This section searches for the biaxial strain in the (001) plane that brings the in-plane stress of ZrHf2TiO8 (Pmm2) to -0.948 GPa, within 0.200 GPa. All runs use PBE in VASP. Only the settings -2, -1, +1 and +2 % are open to us for calculations.

The first run, at +2 %, gives 1.929 GPa. So far the result is too high. We know that more stretching needs more tensile stress. This points to +1 %, which yields 0.981 GPa. The last two runs suggest, by a straight line, that the target lies at about -1.0 %. We therefore run at -1 %, the closest available choice, and get -1.006 GPa. This lies within the tolerance of the target, so the search ends after three runs.